This section searches for the isotropic strain at which TiC (rock salt) has an energy above the undeformed crystal of 15 meV/atom, within 3 meV/atom. The runs use r2SCAN in the unnamed plane-wave code. No values are stored for settings other than +0.5, +1, +1.5, +2, +2.5 and +3 %.

The search opens with a run at +1 %, which gives 7 meV/atom.

It is known that the energy rises as the crystal is deformed further. With the current value too low, the next setting is +2 %, and it gives 28 meV/atom.

Between +1 % and +2 % the value passes the target. A run at +1.5 %, in that range, gives 16 meV/atom.

With the target of 15 meV/atom met within the tolerance, the search ends.

Each run mentioned so far is given below, in order of execution.

| strain (%) | energy above the undeformed crystal (meV/atom) |
|---|---|
| 1 | 7 |
| 2 | 28 |
| 1.5 | 16 |